### Tuning the formation energy of SnO2 (Pa-3) by share of Sn replaced by Ti

Which share of Sn replaced by Ti gives SnO2 (Pa-3) a formation energy of -1.71 eV/atom? The tolerance is 0.07 eV/atom. Runs with PBE in CP2K 2026.2 settle this. The permitted settings are 0, 25, 50, 75 and 100 %. Runs at other settings are not possible.

Starting at 0 % gives a value of -1.33 eV/atom.

The first setting tried was the outermost one available. The value it produced was too high. Only one direction is left open. The next run uses 50 % and returns -2.05 eV/atom.

A straight line through the last two runs reaches the target at about 26 %. The nearest available setting is 25 %. It gives -1.69 eV/atom.

The result matches the target of -1.71 eV/atom within the tolerance. The search stops after three runs.

The following table records each run described above, from first to last.

```
share replaced (%),formation energy (eV/atom)
0,-1.33
50,-2.05
25,-1.69
```